### Finding a target mean nearest-neighbour distance for NbAs (I4_1md) by varying the shear strain between [100] and [001]

At which shear strain between [100] and [001] does the mean nearest-neighbour distance of NbAs (I4_1md) reach 2.587 Å, within 0.001 Å? We answer this with calculations using mBEEF in VASP. Runs are available at 0, +0.75, +1.5 and +2.25 % and at no other settings.

We start at 0 % and get 2.596 Å. The value from the first run, made at the end of the range, is too high. The remaining settings all lie on one side, so +1.5 % comes next. It yields 2.590 Å.

A linear estimate from the last two runs points to about +2.25 %. The nearest setting available is +2.25 %, and there the result is 2.587 Å. That is within the tolerance, and no further runs are needed.

For reference, here are all the runs from this section, in the order they were carried out.

<table>
<tr><th>strain (%)</th><th>mean nearest-neighbour distance (Å)</th></tr>
<tr><td>0</td><td>2.596</td></tr>
<tr><td>1.5</td><td>2.590</td></tr>
<tr><td>2.25</td><td>2.587</td></tr>
</table>